# Finding the share of Ge replaced by Si that gives LiFe3Co3Ge4 (R3m) the wanted maximum atomic spin moment

For LiFe3Co3Ge4 (R3m), the maximum atomic spin moment should come to 1.92 μB, within 0.01 μB, and the task is to find the share of Ge replaced by Si that does this. Calculations are made with PBE in Quantum ESPRESSO 7.5. Runs are possible only at the following settings: 0, 25, 50, 75 and 100 %.

The run at 50 % comes out at 1.87 μB. Too low so far. Since a single run gives no direction, a second one follows at 75 %, with 1.81 μB.

A linear estimate from the last two points puts the target near 29 %. I run at 25 %, the closest setting, and get 1.92 μB. The target of 1.92 μB is now met within the tolerance, so the search ends after three runs.

The table below lists all runs described above, in the order in which they were made.

```
share replaced (%)  max. spin moment of an atom (μB)
50                                              1.87
75                                              1.81
25                                              1.92
```